Searching crystals that contain phosphorus for a given mean nearest-neighbour distance

To find a crystal with a mean nearest-neighbour distance of 1.834 Å, within 0.040 Å, candidates from a set of 10 crystals that contain phosphorus are calculated one by one. The calculations use PBE+D3 in Quantum ESPRESSO 7.5.

Below, the candidates are listed with their mean atomic mass, which did not need to be calculated for the search.

| candidate | mean atomic mass (u) |
|---|---|
| GaIn2P3 (Imm2) | 65.38 |
| B4P3N (P-43m) | 18.77 |
| Zn3P2 (Pn-3m) | 51.62 |
| BiPO4 (Cmcm) | 50.66 |
| RbCaInP2 (P-4m2) | 60.46 |
| Al4Sb3P (P-43m) | 63.02 |
| AlB3P4 (Pmm2) | 22.91 |
| AlGaInP3 (P3m1) | 50.74 |
| K2AuP (Cmcm) | 76.53 |
| Al4P3N (P-43m) | 26.86 |

The choice of candidates is guided by earlier results for crystals that contain phosphorus. In these, a higher mean atomic mass has mostly come with a larger mean nearest-neighbour distance.

The search begins with Al4Sb3P, which gives 2.522 Å. The last result is too high, so a crystal with a lower mean atomic mass is next: Al4P3N, whose mean atomic mass is 26.86 u. It gives 2.126 Å. Too high, so the next choice is B4P3N, whose mean atomic mass is lower (18.77 u). The result is 1.788 Å. Drawing a straight line through the last two points gives a mean atomic mass of roughly 19.87 u for the target, and the nearest remaining candidate, AlB3P4 (22.91 u), yields 1.917 Å. The search ends here without a match. Judging by the results so far and by the rule that guided the search, the wanted crystal should have a mean atomic mass between 18.77 u and 22.91 u, but none of the untried candidates lies in that range. The closest result was that of B4P3N, at 1.788 Å.